**Matching a set mean nearest-neighbour distance for Cu2Au (I4/mmm) by varying the strain along [110] under uniaxial stress**

Runs with PET-MAD-S 1.6 in UPET are used to determine the strain along [110] under uniaxial stress at which Cu2Au (I4/mmm) has a mean nearest-neighbour distance of 2.547 Å, within 0.001 Å. Results can only be obtained for -1, -0.5, 0, +0.5 and +1 %.

A first run at 0 % yields 2.554 Å. At this stage the result is too high. It is known that stretching a crystal usually moves its atoms apart, so the search moved to −0.5 %, which gave 2.547 Å. The result is within the tolerance, and no further runs are needed.